# KIO3 (R3m): finding the right biaxial strain in the (10-10) plane for a target band gap

So for KIO3 (R3m), we're looking for the biaxial strain in the (10-10) plane where the band gap comes out at 1.65 eV, within 0.01 eV. The runs are PBE+D3, done in PySCF. Before these runs, the structures had already been relaxed, using PBEsol. We can't pick any setting we like. We can run at -0.8, 0, +0.8 and +1.6 %, and only there.

We start at 0 %. That gives 1.69 eV.

The value is too high. To see which way it moves, we need a second run. At +1.6 % it's 1.77 eV.

A linear estimate from the last two runs says about -0.80 %. Closest available is -0.8 %. It gives 1.64 eV.

That is close enough to 1.65 eV. The search is done after three runs.